Question: at which strain along [1-100] under uniaxial stress does the uniaxial stress of AlGa2InO6 (R3) reach −3.4 GPa, within 0.8 GPa? Calculations with PBEsol in VASP answer it. The only available settings are -3, -1.5, +1.5 and +3 %.

At −3 %, the first run gives −8.3 GPa. Because more stretching needs more tensile stress, a value that is too low points to +1.5 % as the next setting. It gives 3.7 GPa.

The linear estimate from the last two runs is about −1.2 %, so the next run is at −1.5 %, the nearest setting: −4.0 GPa. This meets the target of −3.4 GPa within tolerance, and no further runs are needed.